## Selection of a crystal by maximum zone-centre phonon frequency without LO shift from crystals of space group Amm2

Which of 11 crystals of space group Amm2 had a maximum zone-centre phonon frequency without LO shift of 698 cm⁻¹, to within 20 cm⁻¹, was determined by calculating one candidate at a time with PBEsol in VASP.

Values of the volume per atom, taken from earlier calculations, were available for all candidates and are listed below.

```
candidate    volume per atom (Å³)
Ga3InAs4                    24.09
Ag5PS4I2                    22.97
PbZrO3                      14.48
LiNbO3                      12.27
Ba2TiSnO6                   13.57
Ba3SnO4                     19.64
HfPN3                       14.18
Al2In2BiAs3                 27.54
HfTiSn2O6                   13.30
TaSbO5                      13.81
Si7Ge                       20.35
```

Since earlier results for crystals of space group Amm2 had mostly paired a larger volume per atom with a lower maximum zone-centre phonon frequency without LO shift, this relation was used to pick the next candidate.

Al2In2BiAs3 was calculated first and gave 336 cm⁻¹. The result fell short of the target, and Ba3SnO4, whose volume per atom was 19.64 Å³, was chosen for its smaller volume per atom. It gave 473 cm⁻¹. The value lay below the target. PbZrO3, with a smaller volume per atom of 14.48 Å³, was calculated next and gave 557 cm⁻¹. A result that low called for a smaller volume per atom. The next candidate, LiNbO3, with a volume per atom of 12.27 Å³, gave 710 cm⁻¹. The result matched the target of 698 cm⁻¹ within the tolerance, so this crystal was the one sought.